## ZnO (wurtzite): solving for the uniaxial strain along x at a wanted energy above the undeformed crystal

Question: at what uniaxial strain along x does the energy above the undeformed crystal of ZnO (wurtzite) reach 2.6 meV/atom, within 0.3 meV/atom? I answered this with PBEsol calculations in the unnamed code. Only -3, -2.4, -1.8, -1.2 and -0.6 % can be run, and nothing in between.

Starting at -1.2 % gives 1.1 meV/atom. Current result: too low. The energy rises as the crystal is deformed further, so the correction points one way, and -1.8 % is the next run. It gives 2.4 meV/atom. The target was 2.6 meV/atom, and this result is within the tolerance, which ends the search.